The aim is to find the share of Te replaced by Se at which the lattice parameter a of PbTe (Cmcm) reaches 4.2268 Å, within 0.0100 Å. Calculations with PBEsol in VASP answer this. Only the settings 0, 12.5, 50, 75 and 100 % are accessible in the calculations.

At 0 %, the result is 4.4918 Å. The first run was made at an extreme setting. Its result was too high. This left only the settings on one side as candidates. The next choice was 12.5 %, which gave 4.4429 Å. Following a straight line through the two latest results, the target should lie near 68 %. The run is made at 75 % and yields 4.2735 Å. The last two runs suggest, by a linear estimate, a setting of about 92 %. The closest available one is 100 %. It gives 4.2258 Å. The target was 4.2268 Å, and this result lies within the tolerance. The search therefore ends.

All runs are collected in the following table. They appear in the order in which they were carried out.

```
share replaced (%)	a (Å)
0	4.4918
12.5	4.4429
75	4.2735
100	4.2258
```